Among 12 crystals of three elements, the search looks for one with a mean nearest-neighbour distance of 2.0484 Å, within 0.0300 Å. Each candidate is calculated separately with r2SCAN+SOC in the unnamed code.

The mean atomic mass of each candidate is already known and is listed below.

```json
[
  {"candidate": "Ga3Sb2P", "structure": "Imm2", "mean atomic mass (u)": 81},
  {"candidate": "Ti3SnC4", "structure": "P-43m", "mean atomic mass (u)": 39},
  {"candidate": "TaWGe", "structure": "P4/nmm", "mean atomic mass (u)": 146},
  {"candidate": "PdTeSe", "structure": "P3m1", "mean atomic mass (u)": 104},
  {"candidate": "Y3Mg2Sn", "structure": "P-3m1", "mean atomic mass (u)": 72},
  {"candidate": "Zr2Nb4C3", "structure": "P-3m1", "mean atomic mass (u)": 66},
  {"candidate": "InCu6Sn", "structure": "P-6m2", "mean atomic mass (u)": 77},
  {"candidate": "CrMo3N4", "structure": "P-6m2", "mean atomic mass (u)": 49},
  {"candidate": "Ta2CdMo", "structure": "Heusler", "mean atomic mass (u)": 143},
  {"candidate": "Na7Ag2P3", "structure": "C2/m", "mean atomic mass (u)": 39},
  {"candidate": "InAgSe2", "structure": "I-42d", "mean atomic mass (u)": 95},
  {"candidate": "ZrHf3O8", "structure": "P-4m2", "mean atomic mass (u)": 63}
]
```

Among crystals of three elements, a higher mean atomic mass mostly goes with a larger mean nearest-neighbour distance, according to earlier results. This guides the choice of candidates.

The first candidate is CrMo3N4, with a mean nearest-neighbour distance of 2.1048 Å. The result is too high, so the next candidate has a lower mean atomic mass: Ti3SnC4, with 39 u. It gives 2.0649 Å. With this value inside the tolerance, the crystal is the one sought, and the workflow finishes after two runs.